**In2TeC (R3m): adjusting share of Te replaced by S to reach a given lattice parameter b**

Target: a lattice parameter b of 3.9442 Å for In2TeC (R3m), to within 0.0080 Å, by varying the share of Te replaced by S. Calculations were done with PBE in GPAW. Only 0, 33.3, 66.7 and 100 % can be used as settings for the runs.

The first run, at 100 %, gives 3.8397 Å. The opening run used the end setting and fell short. Only one side of the range is left to try, so the next run uses 33.3 %, giving 3.9390 Å. That is within the tolerance of the target, so the search stops here.